A minimum direct gap of 10.329 eV, within 0.200 eV, is wanted from one of 12 crystals of two elements. Calculations with HISS in the unnamed code test the candidates one after another. Before these calculations, each structure was relaxed with HSE06. The mean atomic mass of every candidate is known in advance. It is listed below.

```
candidate	structure	mean atomic mass (u)
RuSi	P2_13	64.58
SrS3	Aea2	45.95
SiS2	C222_1	30.74
HfO2	Pca2_1	70.16
SiSe2	C222_1	62.01
ZnTe	P6_422	96.49
Sn2Te5	C2/m	125.06
TeO2	P2_12_12_1	53.20
BeO	P4_2/mnm	12.51
GeSe2	I-42d	76.86
ZrO2	P2_1/c	41.07
Pb3O4	Pbam	97.94
```

For crystals of two elements, earlier results show that a higher mean atomic mass mostly goes with a smaller minimum direct gap. This guides the choice.

Sn2Te5 is tried first. Its minimum direct gap is 1.308 eV.

That is too low. So we take a crystal with a lower mean atomic mass: BeO, at 12.51 u. It gives 10.413 eV.

This is the crystal we looked for.